Using MACE-MPA-0 in MACE, candidates among 12 crystals of space group Cmmm that contain oxygen are calculated one by one until one has a shear modulus within 3 GPa of 114 GPa.

For each candidate, earlier calculations provide the mean nearest-neighbour distance:

```
candidate,mean nearest-neighbour distance (Å)
Mg3ZnO4,2.12
SrCaZr2O6,2.20
V3PbO8,1.94
MnCrO4,1.92
Pt2PbO3,2.13
Mg5CuO6,2.12
Ba2SrZr2SnO9,2.26
BaPt3O6,2.09
Sr3HfTa2O9,2.20
Hf2SiGeO8,1.88
Bi2O5,2.15
HfGeO4,1.95
```

For crystals of space group Cmmm that contain oxygen, earlier results suggest that a larger mean nearest-neighbour distance mostly comes with a lower shear modulus. The candidates are picked with this in mind.

First comes Mg3ZnO4. Its shear modulus is 96 GPa. Since the value is too low, the search moves to a smaller mean nearest-neighbour distance. The choice is BaPt3O6 (2.09 Å), which gives 50 GPa. With BaPt3O6, the result moved away from the target, which the rule of thumb did not predict. Mean nearest-neighbour distance is not everything, and the search continues. Since the value is too low, the search moves to a smaller mean nearest-neighbour distance. The choice is Hf2SiGeO8 (1.88 Å), which gives 116 GPa. The search therefore ends here, after three runs, with the crystal that reaches 114 GPa.